We search 14 crystals of space group P-62c for one with a volume per atom of 17.18 Å³, allowing 0.30 Å³ either way. Each candidate is calculated on its own, with PBE in VASP 6.6.1.

For every candidate, the mean atomic mass is known in advance:

| candidate | mean atomic mass (u) |
|---|---|
| VCoSn | 76.2 |
| SrBe3O4 | 22.3 |
| Zr3Ga3Ni2Pt | 88.4 |
| NbAlWN3 | 57.6 |
| NbVCrN3 | 39.6 |
| Be3PbO4 | 37.3 |
| HfFePd | 113.6 |
| Ta3Al3CoPt2 | 119.2 |
| BaBe3O4 | 28.5 |
| V3Fe2CoSn3 | 75.5 |
| CaBe3O4 | 16.4 |
| Pd6SiGe2 | 90.2 |
| Zr3Tl3Co2Rh | 123.1 |
| TaW2N3 | 98.4 |

Earlier results for crystals of space group P-62c show that those with a higher mean atomic mass mostly have a larger volume per atom. We use this to guide our choice. We begin with CaBe3O4, and the result is 10.00 Å³. To bring the value up, we go to a crystal with a higher mean atomic mass: TaW2N3, at 98.4 u. This gives 10.56 Å³. Too low. So we look for a higher mean atomic mass and choose Zr3Tl3Co2Rh, at 123.1 u. Its result is 19.01 Å³. With a straight line through the last two results, the target should be at a mean atomic mass of about 117.8 u. Nearest to that among the rest is Ta3Al3CoPt2, at 119.2 u, which gives 15.72 Å³. This search ends without finding the crystal we wanted. According to the results so far and the rule we used to choose candidates, its mean atomic mass should lie between 119.2 u and 123.1 u. None of the untried candidates has a mean atomic mass in that range. Over all four runs, the closest result was the one for Ta3Al3CoPt2, at 15.72 Å³.